Which of the crystals of space group P4/mmm has the Debye temperature we want?

There are 11 crystals of space group P4/mmm to choose from, and the target is a Debye temperature of 399.05 K, within 20.00 K. Each candidate gets its own PBEsol calculation in GPAW 26.7.0.

The table below lists the mean nearest-neighbour distance of each candidate, taken from earlier calculations.

| candidate | mean nearest-neighbour distance (Å) |
|---|---|
| GaInSe2 | 2.8092 |
| TaNbGa6 | 2.6769 |
| TaVRu2 | 2.6029 |
| AlCo2W | 2.4804 |
| Al2CuIr | 2.5706 |
| Ge4Se3S | 2.7169 |
| BaSrZr2O6 | 2.2462 |
| TaVC2 | 2.1538 |
| LiPb | 3.0429 |
| HfTiCN | 2.2043 |
| Mg4SiSn | 2.7984 |

Earlier results for crystals of space group P4/mmm show that those with a larger mean nearest-neighbour distance mostly have a lower Debye temperature, which helps guide the choice. The search starts with TaVRu2, which gives 356.16 K. Since the value is below the target, AlCo2W follows, its mean nearest-neighbour distance of 2.4804 Å being smaller. It returns 515.54 K. A linear estimate aims at a mean nearest-neighbour distance of about 2.5699 Å, and Al2CuIr, at 2.5706 Å, is the nearest candidate remaining. It gives 406.25 K. That matches the target of 399.05 K, so this crystal is the one sought.